The task is to find, among 13 crystals of 5 elements, a crystal whose effective electron mass is 0.381 mₑ, allowing a deviation of 0.040 mₑ. We calculate the candidates one after another with LDA in CP2K. It should be mentioned that the crystal structures were taken from an earlier relaxation with PBEsol.

Earlier calculations have already given the band gap of every candidate. These values are collected in the following table.

<table>
<tr><th>candidate</th><th>structure</th><th>band gap (eV)</th></tr>
<tr><td>LaScAl4Bi2O12</td><td>P-42m</td><td>2.33</td></tr>
<tr><td>Zn8Cd2TeSeS8</td><td>Pm</td><td>0.45</td></tr>
<tr><td>LaYScBiO6</td><td>Pm</td><td>1.81</td></tr>
<tr><td>Al5In2Sb3AsP3</td><td>Cm</td><td>0.53</td></tr>
<tr><td>MgGa3InCdO8</td><td>R3m</td><td>1.81</td></tr>
<tr><td>ScAlGaInO6</td><td>R3</td><td>3.01</td></tr>
<tr><td>Zn6Cd2TeSeS6</td><td>Pm</td><td>0.44</td></tr>
<tr><td>NaLaTiSnO6</td><td>P4mm</td><td>1.83</td></tr>
<tr><td>LaScAlBiO6</td><td>Pm</td><td>1.79</td></tr>
<tr><td>Y2Sc4GaInN8</td><td>Fmm2</td><td>0.59</td></tr>
<tr><td>Sc2GaInB2N6</td><td>C2</td><td>1.58</td></tr>
<tr><td>ScAlGa2In2N6</td><td>Cm</td><td>1.35</td></tr>
<tr><td>Al2Ga4SbAs4P</td><td>C2</td><td>0.49</td></tr>
</table>

For crystals of 5 elements, earlier results suggest a simple rule: where the band gap is larger, the effective electron mass is mostly larger as well. We let this rule guide the search. A first calculation is made for Al5In2Sb3AsP3. The result is 0.107 mₑ. We are below the target, so we look for a larger band gap. The choice falls on ScAlGa2In2N6, with 1.35 eV, which gives 0.203 mₑ. A linear estimate from the last two results suggests a band gap of roughly 2.87 eV. Among those left, ScAlGaInO6 is the nearest, at 3.01 eV. Its result is 0.354 mₑ. This completes the search: ScAlGaInO6 reaches 0.354 mₑ, which meets the target. It took three runs in all.